Searching among crystals of space group P-3m1 that contain nitrogen for a target elastic constant C12

Here we search 13 crystals of space group P-3m1 that contain nitrogen for an elastic constant C12 of 238 GPa within 5 GPa. We run SevenNet-0 calculations in SevenNet 0.13.0, one candidate after the other.

For each candidate, the mean nearest-neighbour distance is known from previous calculations. We list these values first.

| candidate | mean nearest-neighbour distance (Å) |
|---|---|
| Ti4W2CN | 2.2755 |
| Nb4CN3 | 2.2039 |
| Sc2GaN3 | 2.2041 |
| Hf2TeN2 | 2.3338 |
| Zr2NbCN2 | 2.2850 |
| ZrHfN2 | 2.2778 |
| Hf2MoN3 | 2.2146 |
| Ca2NF | 2.4626 |
| CrWMo2N4 | 2.1449 |
| Zr2MoN3 | 2.2438 |
| Hf2SN2 | 2.2551 |
| Hf2SeN2 | 2.2870 |
| ZrMo3N4 | 2.1967 |

We can use what is known about crystals of space group P-3m1 that contain nitrogen. In earlier results, those with a larger mean nearest-neighbour distance mostly had a lower elastic constant C12, and we choose the next candidate accordingly.

The first candidate is Ca2NF, and its elastic constant C12 comes out as 55 GPa.

Too low. We therefore choose Hf2MoN3, with a smaller mean nearest-neighbour distance of 2.2146 Å, and obtain 252 GPa.

From the last two results, a straight line suggests a mean nearest-neighbour distance of roughly 2.2322 Å. Among the candidates still open, Zr2MoN3 is closest with 2.2438 Å. It gives 235 GPa.

This crystal meets the target of 238 GPa within the tolerance, so it is the one we were looking for. The search took three runs.